We want to find the biaxial strain in the (0001) plane at which Ti3CrMo2N6 (P-6) has a volume per atom of 9.86 Å³, give or take 0.02 Å³. To do so, we run calculations with PBEsol in VASP 6.6.1. It helps to keep in mind that the calculations cover just -1.5, -0.75, 0, +0.75 and +1.5 %, and nothing beyond these settings.

Starting at 0 %, the calculation returns 9.98 Å³. With the current result too high, physics offers a clear hint: stretching a crystal usually gives it more volume. Following that hint, the search moves to −0.75 %, which gives 9.87 Å³. This is close enough to the target of 9.86 Å³, so the search stops after two runs.